The aim is to find the share of In replaced by Al that brings the formation energy of GaInP2 (Cm) to -0.2075 eV/atom, with a tolerance of 0.0060 eV/atom. Runs were done with PBEsol in the unnamed code. Runs can only be performed at the following settings: 0, 33.3, 66.7 and 100 %.

At 0 %, a value of -0.1717 eV/atom is obtained. 66.7 % was taken next, giving -0.2510 eV/atom. This follows because the first run, made at an extreme setting, was too high, so only settings on one side were left. A linear estimate from the last two runs puts the target at about 30 %. The closest setting available, 33.3 %, was used and gives -0.2101 eV/atom. With this, the tolerance is satisfied and the search was stopped.